## Matching a target phonon-limited resistivity at 300 K among crystals that contain tin

Target: a phonon-limited resistivity at 300 K of 7.6 μΩ cm, within 0.5 μΩ cm. Candidates: 16 crystals that contain tin. Method: r2SCAN in the unnamed code, one calculation per candidate. Earlier calculations already give the Drude plasma energy of each candidate:

| candidate | structure | Drude plasma energy (eV) |
|---|---|---|
| InCuSn | half-Heusler | 7.6 |
| MgZnSn | half-Heusler | 4.4 |
| Cu2Sn | P4/nmm | 8.2 |
| V2Sn | I4/mmm | 3.9 |
| Pt2Sn | I4/mmm | 7.6 |
| In2Ni3Sn | P6/mmm | 5.1 |
| Ag3Sn | I4/mmm | 7.1 |
| PtSnSb | Pmn2_1 | 4.8 |
| InCu4Sn | F-43m | 6.3 |
| SrMg2InSn | I4mm | 4.0 |
| In2Ni2SnSb | P-4m2 | 4.9 |
| SnAs | rock salt | 8.8 |
| MgAuSn | half-Heusler | 6.7 |
| InAuPdSn | P3m1 | 7.1 |
| Ni3AuSn2 | P6/mmm | 4.7 |
| NiAuSn2 | P-3m1 | 6.4 |

For crystals that contain tin, earlier data suggest the Drude plasma energy and the phonon-limited resistivity at 300 K mostly move in opposite directions: a higher Drude plasma energy usually means a lower phonon-limited resistivity at 300 K. This steers the search.

We start with MgZnSn. Its phonon-limited resistivity at 300 K comes out at 14.6 μΩ cm.

Too high, so the next pick has a higher Drude plasma energy. That is InCu4Sn, at 6.3 eV, and it comes out at 9.0 μΩ cm.

Joining the last two results with a straight line suggests a Drude plasma energy near 6.8 eV. Among those left, MgAuSn is nearest with 6.7 eV. It comes out at 7.5 μΩ cm.

So MgAuSn is the match, at 7.5 μΩ cm, found after three runs.